Question: which of 11 crystals with the spinel structure has a formation energy of -1.21 eV/atom, within 0.08 eV/atom? The formation energy is calculated with PBE in Quantum ESPRESSO, one candidate at a time. Each candidate is listed with its mean atomic mass, which is already known.

| candidate | mean atomic mass (u) |
|---|---|
| NaTi2O4 | 26.10 |
| Na2MoO4 | 29.42 |
| ZnGa2O4 | 38.40 |
| Ni2CuO4 | 34.99 |
| Al2CdTe4 | 96.68 |
| AlPt2O4 | 68.73 |
| ZnAl2O4 | 26.19 |
| Al2CdSe4 | 68.89 |
| Al2CuO4 | 25.93 |
| Sc2MnSe4 | 65.82 |
| ZnIn2O4 | 51.29 |

For crystals with the spinel structure, earlier results indicate that the formation energy is mostly higher when the mean atomic mass is higher. This is used to select candidates.

The search begins with NaTi2O4, for which the calculated formation energy is -2.74 eV/atom.

The value is below the target. The next candidate, AlPt2O4, has a higher mean atomic mass (68.73 u) and gives -0.66 eV/atom.

A straight line through the previous two results gives a mean atomic mass of about 57.46 u for the target. Next is ZnIn2O4 (51.29 u), the nearest remaining, with -1.51 eV/atom.

The straight line through the two latest results reaches the target near a mean atomic mass of 57.45 u. The nearest candidate left is Sc2MnSe4, at 65.82 u, which gives -1.35 eV/atom.

The closest result was that of Sc2MnSe4, -1.35 eV/atom. By the computed values and the search rule, the wanted mean atomic mass lies between 65.82 u and 68.73 u. The list of untried candidates contains none in this range, and the search ends here without a match.